Among 10 crystals with the wurtzite structure, we look for a band gap of 2.098 eV within 0.200 eV. Candidates are run one after another, with GLLB-SC in GPAW 26.7.0. Before the calculations, the structures were relaxed with PBE.

The mean atomic mass of each candidate is already known:

| candidate | mean atomic mass (u) |
|---|---|
| CuF | 41.3 |
| GaP | 50.3 |
| CuI | 95.2 |
| BN | 12.4 |
| SnC | 65.4 |
| AlAs | 51.0 |
| AlSb | 74.4 |
| AlN | 20.5 |
| ZnO | 40.7 |
| BeS | 20.5 |

In crystals with the wurtzite structure, a smaller band gap mostly goes with a higher mean atomic mass, according to earlier results. This guides the search.

We start with CuF, which gives 0.872 eV. Below target. AlN has a lower mean atomic mass, 20.5 u, and gives 6.248 eV. A straight line through the last two results puts the target at a mean atomic mass of about 36.6 u. Of the remaining crystals, ZnO comes nearest (40.7 u). It gives 2.242 eV. ZnO meets the target with 2.242 eV. The search took three runs.